# H4CSN2 (Pnma): pressure required for a given density

The pressure is sought at which H4CSN2 (Pnma) has a density of 1.773 g/cm³ (tolerance 0.020 g/cm³). Runs are done with r2SCAN+D3(BJ) in the unnamed plane-wave code. Calculations are restricted to the settings 0, 1.5, 3 and 4.5 GPa.

The initial calculation is made at 0 GPa and returns 1.512 g/cm³.
Status: the value is too low. It is known that pressure raises the density. Setting 3 GPa lies on the side this indicates, and its result is 1.763 g/cm³.
This is within tolerance of the target, and the search ends.